The question addressed here was at which pressure the Fermi velocity of TiTaC2 (P4/mmm) would equal 7.074 ×10⁵ m/s to within 0.010 ×10⁵ m/s. It was answered with PBEsol calculations in VASP 6.6.1. The grid of settings comprised 0, 5, 10 and 15 GPa only.

The search began at 0 GPa, where the value was 6.998 ×10⁵ m/s. Since the result from the extreme setting used first was too low, all remaining candidates lay on one side of it. The run with 5 GPa followed and yielded 7.069 ×10⁵ m/s. This agreed with the target of 7.074 ×10⁵ m/s within the tolerance, and no more runs were needed after two runs.